At what pressure does the mean nearest-neighbour distance of In2B2AsN3 (Cm) reach 1.7260 Å, within 0.0010 Å? This is determined by calculations with PET-MAD-S 1.6 in UPET. Calculations are possible at 0, 2.5, 5, 7.5 and 10 GPa and at no other settings.

The initial run at 5 GPa gives a value of 1.7359 Å. As pressure usually brings the atoms closer together, and the present result is too high, the setting 10 GPa lies on the appropriate side. Its run gives 1.7259 Å. The target is 1.7260 Å, and this result falls within the tolerance. The search ends after two runs. Interpolating between the runs gives about 9.95 GPa for a value of exactly 1.7260 Å.